The aim is the biaxial strain in the (110) plane at which ReO3 (ReO3 type) has a minimum optical phonon frequency of 358.38 cm⁻¹, within 1.00 cm⁻¹. Runs with WC in SIESTA 5.4.2 are used to find it. The available settings are limited to 0, +0.5, +1 and +1.5 %.

The run at 0 % comes first and gives 367.99 cm⁻¹. The starting setting lay at the limit of the range, and its value exceeded the target. All remaining candidates lay on one side of it. +1 % was tried next and gave 347.19 cm⁻¹. A linear estimate from the last two results puts the target near +0.46 %. The closest setting is +0.5 %, which gives 357.85 cm⁻¹. This meets the target of 358.38 cm⁻¹ within the tolerance, and the search stops after three runs.

Below, each run appears in the order in which it was made.

| strain (%) | min. optical phonon at Γ (cm⁻¹) |
|---|---|
| 0 | 367.99 |
| 1 | 347.19 |
| 0.5 | 357.85 |